Calculations with PET-OMAD-S in UPET, one candidate at a time, are used to find which of 9 crystals that contain aluminium has a volume per atom of 19.49 Å³, allowing 0.70 Å³. The table below lists the mean atomic mass of each candidate, which is already known.

```
candidate          mean atomic mass (u)
Al2Ga2SbAsP2 (Cm)                 56.51
AlGa2As3 (Cmc2_1)                 65.20
ZrTaAl2 (P4/mmm)                  81.53
CaAl2Se4 (I-4)                    58.56
AlGaInSb3 (P3m1)                  96.13
Al4GaIn2N7 (Imm2)                 36.10
AlH3 (Pnnm)                        7.50
AlIn2Sb2P (Imm2)                  88.52
Al2SbP (P4/mmm)                   51.67
```

Among crystals that contain aluminium, the mean atomic mass and the volume per atom tend to rise together in earlier results, so a higher mean atomic mass points to a larger volume per atom. This helps decide where to look.

For AlGaInSb3, the first crystal tried, the result is 30.66 Å³. Since the value is above the target, the search moves to a crystal with a lower mean atomic mass, namely Al2SbP (51.67 u), which gives 19.62 Å³. The result sits close enough to the target to settle the matter, and the search ends with this crystal after two runs.